The aim is to find the pressure for which Cd (hcp) has a lattice parameter c of 5.510 Å, with a tolerance of 0.010 Å. Each run is a calculation with PBEsol in Quantum ESPRESSO. Keep in mind that runs exist for 0, 2, 4 and 8 GPa only.

We start at 4 GPa, which gives 5.358 Å. Given that the value is too low and that pressure usually shortens the lattice parameters, the appropriate next setting is 2 GPa. It yields 5.427 Å.

The last two runs, joined by a straight line, point to about -0.4 GPa. The nearest available setting is 0 GPa. It gives 5.512 Å. Since this is within the tolerance, the search is complete.